The target is a density of 6.754 g/cm³ for Zr2HfTiO8 (Pm), within 0.010 g/cm³. We calculate with PBEsol in VASP 6.6.1 to locate the biaxial strain in the (100) plane that gives it. Runs are available at -2.25, -1.5, -0.75 and 0 % and at no other setting.

At 0 %, the first calculation yields 6.679 g/cm³.

It is known that stretching a crystal usually lowers its density. As the present result is too low, the search continues with -0.75 % and finds 6.751 g/cm³.

The result lies within the tolerance, which ends the search after two runs.